Screening crystals of space group R3m for a chosen mean nearest-neighbour distance

Which of 10 crystals of space group R3m has a mean nearest-neighbour distance of 1.96 Å, within 0.04 Å? We calculate the mean nearest-neighbour distance one candidate at a time with LAK in VASP. The mean atomic mass of each candidate is already known:

| candidate | mean atomic mass (u) |
|---|---|
| SiPbC2 | 65 |
| MgHgTe2 | 120 |
| NaSiNO | 20 |
| In4SbAsP2 | 90 |
| ZnCdSe2 | 84 |
| YSc2In2N5 | 48 |
| AlBN2 | 16 |
| AlGa3In3Sb7 | 102 |
| MgHgTeSe | 108 |
| KLaTeS | 84 |

We use a trend from earlier results for crystals of space group R3m: where the mean atomic mass is higher, the mean nearest-neighbour distance is mostly larger.

1. First candidate: AlGa3In3Sb7, with 2.75 Å.
2. Too high. Next is SiPbC2, whose mean atomic mass is lower, at 65 u. The result is 1.98 Å.

That matches 1.96 Å. The search ends after two runs.